We sought the biaxial strain in the (001) plane at which the in-plane stress of TaVMoSi6 (P2) reached 10.27 GPa to within 1.00 GPa, using PBE calculations in VASP. Runs were possible only at -2.4, -1.2, +1.2 and +2.4 %.

At -2.4 %, the first result was -11.85 GPa. The value was too low. Since more stretching needs more tensile stress, the next run used -1.2 %, which gave -5.65 GPa. From a straight line through the last two points, the target lay at about +1.9 %. The run at +2.4 %, the nearest setting, gave 9.73 GPa. It was within the tolerance, so the search stopped there.

The table below lists all runs described above, in the order in which they were made.

<table>
<tr><th>strain (%)</th><th>in-plane stress (GPa)</th></tr>
<tr><td>-2.4</td><td>-11.85</td></tr>
<tr><td>-1.2</td><td>-5.65</td></tr>
<tr><td>2.4</td><td>9.73</td></tr>
</table>